Si5Ge (Pmma): setting the maximum zone-centre phonon frequency without LO shift with the pressure

The question here is at which pressure the maximum zone-centre phonon frequency without LO shift of Si5Ge (Pmma) reaches 518 cm⁻¹, within 1 cm⁻¹. We answer it with PBE calculations in GPAW. The available settings are limited to 0, 1.5, 3 and 4.5 GPa.

At 0 GPa, the first calculation yields 492 cm⁻¹.

The value from the first run, made at one end of the range of settings, is too low. The remaining candidates all lie on one side of it. Taking 3 GPa next, we get 509 cm⁻¹.

A straight line through the last two runs reaches the target at about 4.6 GPa. The nearest setting available is 4.5 GPa, which gives 518 cm⁻¹.

The result falls within the tolerance, so the search is finished after three runs.